Calculations with PBEsol in VASP 6.6.1 were run for InAg9Sn2 (P-6m2) to find the biaxial strain in the (0001) plane giving a volume per atom of 18.2 Å³, within 0.1 Å³. Runs could be carried out only at -1.5, 0, +1.5 and +3 %.

Starting at 0 %, the calculation returned 18.6 Å³. The next setting followed from physics: stretching a crystal usually gives it more volume. As the value was too high, we ran -1.5 %, which gave 18.2 Å³. That result was close enough to 18.2 Å³, so the search stopped after two runs.